Biaxial strain in the (001) plane and the minimum direct gap of LiZnAs (half-Heusler)

For LiZnAs (half-Heusler), the aim is a minimum direct gap of 0.83 eV within 0.01 eV, reached by varying the biaxial strain in the (001) plane. The runs use LDA in GPAW. Calculations are available only at the settings -3, -2, -1 and 0 %.

The first run, at 0 %, gives 0.76 eV. The value from the first run, made at the end of the available range, is too low. The search accordingly moves to the settings that remain on one side, beginning with -2 %, which gives 0.83 eV. This is within the tolerance, and the search ends after two runs.